Setting the volume per atom of BaAu2 (P6/mmm) through the biaxial strain in the (10-10) plane

Search over biaxial strain in the (10-10) plane for BaAu2 (P6/mmm), target volume per atom 27.074 Å³ within 0.030 Å³, using PBEsol in the unnamed code. The settings are limited to -1, -0.5, 0, +0.5 and +1 %.

At -1 % the result is 26.934 Å³.

The result so far is too low, and stretching a crystal usually gives it more volume. -0.5 % is therefore next and gives 27.063 Å³. This is within tolerance, and the search ends after two runs.